## Sc2AlGa3N6 (P3m1): choosing the strain along [0001] under uniaxial stress to reach a target uniaxial stress

We want to find the strain along [0001] under uniaxial stress at which Sc2AlGa3N6 (P3m1) has a uniaxial stress of 8.8 GPa, give or take 0.9 GPa. The runs use PBEsol in VASP. Only the settings -2, -1, +1 and +2 % can be computed, and the search is restricted to these values.

At -1 %, the first calculation gives -4.5 GPa. The result so far is too low, and more stretching needs more tensile stress. On that basis the search continues with +1 %, which returns 4.5 GPa. Drawing a straight line through the last two results, we expect the target at about +2.0 %. The nearest setting we can use is +2 %, and it gives 8.9 GPa. That is within tolerance: +2 % gives 8.9 GPa, against a target of 8.8 GPa.

Below, the same runs are set out in a single table, in the order in which they were carried out.

```
strain (%)  uniaxial stress (GPa)
-1                           -4.5
1                             4.5
2                             8.9
```